Which thickness of a hydrogen-capped film with (110) faces puts the ionisation energy of Sn (diamond) where I want it

Question for this entry: at which thickness of a hydrogen-capped film with (110) faces does the ionisation energy of Sn (diamond) come to 4.66 eV (within 0.02 eV)? I answer it with r2SCAN+rVV10 runs in VASP. Before these runs, the structures were relaxed with PBE. The settings open to me are 4.7, 7, 9.4 and 11.7 Å, and nothing else.

Starting at 7 Å, I get 4.84 eV. Too high. With a single point I cannot tell the direction, so I tried 11.7 Å as well and got 4.65 eV. This is within tolerance, so the search ends after two runs.